The task is to find, among 9 crystals of space group Amm2 that contain phosphorus, a crystal whose density is 5.1 g/cm³ to within 0.1 g/cm³. Each candidate is calculated in turn with WC, using SIESTA 5.4.2. The following table shows the known mean atomic mass of all candidates.

```
candidate,mean atomic mass (u)
Ta2Cu2P3Cl3,69
K2Ta2P3Cl3,64
AlIn3Sb3P,96
Li2Ta2P3Cl3,58
Ga4SbP3,62
GaIn3Sb3P,101
Al3InP4,40
Ta2Au2P3Cl3,96
In4Sb3P,107
```

The choice of candidates is guided by earlier results for crystals of space group Amm2 that contain phosphorus, in which a higher mean atomic mass mostly comes with a higher density. We begin the search with GaIn3Sb3P, obtaining a density of 5.4 g/cm³. The result lies above the target. Following the rule of thumb, we pick a crystal whose mean atomic mass is lower, namely AlIn3Sb3P (96 u), and obtain 5.1 g/cm³. This crystal is therefore the one we were looking for, and the search ends here.